# Finding the biaxial strain in the (001) plane that gives ScAl2GaN4 (P-42m) a chosen volume per atom

The question now is at which biaxial strain in the (001) plane the volume per atom of ScAl2GaN4 (P-42m) reaches 11.73 Å³, to within 0.01 Å³. I answer it with PBEsol calculations in VASP 6.6.1. Runs are possible at -1.6, -0.8, 0, +0.8 and +1.6 %, and at no other settings.

I begin at −1.6 %, which gives 11.45 Å³. The current result is too low. I use the fact that stretching a crystal usually gives it more volume, so −0.8 % is the natural next step. It gives 11.53 Å³. Right direction, too small a step. Moving on to 0 %, I find 11.61 Å³. The value moved towards the target without reaching it, so I go further, to +1.6 %. It gives 11.73 Å³. This is near enough to 11.73 Å³, and the search is finished.